Using VASP at the PBE level, we search for the share of Ag replaced by Na at which the bulk modulus of AgI (zinc blende) equals 21 GPa within 1 GPa. In the present work, only the settings 0, 25, 75 and 100 % were accessible to calculation.

The first run, at 75 %, gives 13 GPa. The first value is below the target, and a single point cannot show the trend. A run at 25 % therefore follows, giving 21 GPa. The value thus meets the target of 21 GPa within the stated tolerance, and the search ends here after two runs.